## Setting biaxial strain in the (111) plane so that Ti (fcc) has the wanted volume per atom

Target: a volume per atom of 17.029 Å³ for Ti (fcc), with a tolerance of 0.020 Å³. The setting to vary is the biaxial strain in the (111) plane, and the calculations use PET-OMAD-S in UPET 0.3.1. We can only run the calculations at -0.8, 0, +0.8 and +1.6 %.

The first run, at 0 %, gives 16.666 Å³. So far the result is too low. We know that stretching a crystal usually gives it more volume, so the next run uses +0.8 %. It gives 16.841 Å³.

A linear estimate based on the last two runs gives +1.66 %. Next is +1.6 %, the closest available setting, with a result of 17.015 Å³. That result is close enough to the target of 17.029 Å³, and we stop after three runs.